The aim is a lattice parameter a of 6.59 Å for H15C7N2ClO4 (P1), within 0.01 Å. The pressure required is searched for with rVV10 in the unnamed plane-wave code. Calculations are available for 0, 1, 2, 3 and 4 GPa only.

The first calculation, at 0 GPa, results in 6.68 Å.

It is known that pressure usually shortens the lattice parameters. As the current value is too high, 1 GPa is run next and gives 6.59 Å. The target is thus met within the tolerance after two runs.